Here the goal is a transverse strain of -0.49 % for HfTi3 (Imm2), within 0.08 %, and the setting to vary is strain along [100] under uniaxial stress. All runs use PBEsol in VASP 6.6.1. As for the grid, it covers -2.4, -1.2, +1.2 and +2.4 % and nothing in between, since no other settings could be run.

I began at +2.4 % and got -0.90 %. Given that a crystal that is stretched in one direction usually shrinks across it and that the result is too low, -1.2 % is next. That run returned 0.40 %. A straight line through the last two runs reaches the target at about +1.3 %. The nearest available setting is +1.2 %, which gives -0.44 %. Close enough: the result is within tolerance, and three runs were needed in total.